Among 12 crystals that contain aluminium, a crystal with an elastic constant C12 of 71 GPa, within 3 GPa, is sought. Each elastic constant C12 comes from a PET-OMat-S calculation in UPET 0.3.1, done one candidate after another. From earlier calculations, the volume per atom is known for every candidate:

```
candidate,structure,volume per atom (Å³)
AlSn3N,Pm-3m,21.75
Al3Ga4As7,R3m,23.69
HfAl,P4/mmm,18.80
TaMnAlCo,F-43m,13.07
Ti2Al3AgRu4,P4mm,14.61
AlInAs2,P4/mmm,21.33
Al3Ni2Ru,P4/mmm,12.60
Al9CdFeMo,P-6m2,16.85
Al3Co3CuPt,P4mm,12.20
ZnAl3Co12,P4/mmm,11.44
YAlN2,P4/mmm,12.22
TaAl4Co,R-3m,16.98
```

The choice is guided by earlier results for crystals that contain aluminium: those with a larger volume per atom mostly have a lower elastic constant C12. The first candidate is Al3Co3CuPt, with an elastic constant C12 of 145 GPa. Since the result is too high, AlInAs2 is chosen for its larger volume per atom (21.33 Å³). It gives 69 GPa. The search is complete, since this crystal's result is within the tolerance.